At which biaxial strain in the (0001) plane does the minimum direct gap of NaLiS2 (P3m1) reach 1.133 eV, within 0.004 eV? This is answered by calculations with PBEsol in Quantum ESPRESSO. The setting can take only the values 0, +0.5, +1 and +1.5 %, and each run uses one of these.

The search starts at +1 %. The result there is 1.161 eV. This is too high. One run does not show which direction to take, so a second run is made at +0.5 %, giving 1.133 eV. This is within the tolerance, so the search ends.